# A screen of crystals that contain aluminium for a chosen band gap

We search 10 crystals that contain aluminium for one with a band gap of 2.43 eV, within 0.20 eV, computing candidates one by one with LDA in VASP 6.6.1. All crystal structures used here come from an earlier relaxation with PBE. Each candidate's mean atomic mass is known beforehand and given below.

| candidate | mean atomic mass (u) |
|---|---|
| Al3Ag (P2/c) | 47.2 |
| Sc2Al3BN6 (Cm) | 22.1 |
| Al3Ga2SbAs4 (R3m) | 64.2 |
| YAl3O6 (C2/m) | 26.6 |
| YAl8Cu4 (I4/mmm) | 43.0 |
| Al4SbAs3 (Pmm2) | 56.8 |
| AlAgSe2 (I-42d) | 73.2 |
| ScAlO3 (R3c) | 24.0 |
| Nb2AlC (P6_3/mmc) | 56.2 |
| AlIn5N6 (Pmm2) | 57.1 |

Guiding the search is a trend seen earlier in crystals that contain aluminium, whose members with a higher mean atomic mass mostly show a smaller band gap.

1. Starting from YAl8Cu4, the calculated band gap is 0.00 eV.
2. With the result too low, we turn to Sc2Al3BN6, which has a lower mean atomic mass (22.1 u). Result: 2.41 eV.

With this result, the crystal that was looked for is found after two runs.